To find which of 12 crystals of the CsCl type reaches a Fermi velocity of 3.39 ×10⁵ m/s (within 0.40 ×10⁵ m/s), I ran LDA in Quantum ESPRESSO on one candidate after another. I took the crystal structures from an earlier relaxation with PBEsol and did not relax them again.

I started from the mean atomic mass, which is known for all candidates:

| candidate | mean atomic mass (u) |
|---|---|
| ZnAu | 131.18 |
| MnFe | 55.39 |
| CoSi | 43.51 |
| FeNi | 57.27 |
| CoNi | 58.81 |
| ZrRu | 96.15 |
| InCo | 86.88 |
| CoCu | 61.24 |
| MnRu | 78.00 |
| BeNi | 33.85 |
| AuSn | 157.84 |
| CoOs | 124.58 |

For crystals of the CsCl type, earlier results show that those with a higher mean atomic mass mostly have a higher Fermi velocity, so I used that to guide the choice.

First I calculated MnRu and got 4.62 ×10⁵ m/s.

Since the value is too high, the next choice is CoCu, whose mean atomic mass is lower at 61.24 u. The result is 3.25 ×10⁵ m/s.

So this crystal is the answer, after two runs.